Calculations with LDA in VASP are used to find out at which share of Zr replaced by Hf the lattice parameter a of BaZrO3 (cubic perovskite) equals 4.1421 Å, to within 0.0010 Å. Calculations are possible at 0, 25, 50 and 75 %. Settings in between these values are not covered.

A first run is made at 25 %. It gives 4.1517 Å. This is above the target, and a single run does not show which way to move, so a second run is made at 75 %. It gives 4.1335 Å. From the last two runs, a linear estimate puts the target at about 51 %. The run is made at 50 %, the nearest available setting, and gives 4.1426 Å. With this result inside the tolerance, the workflow stops, having used three runs in total.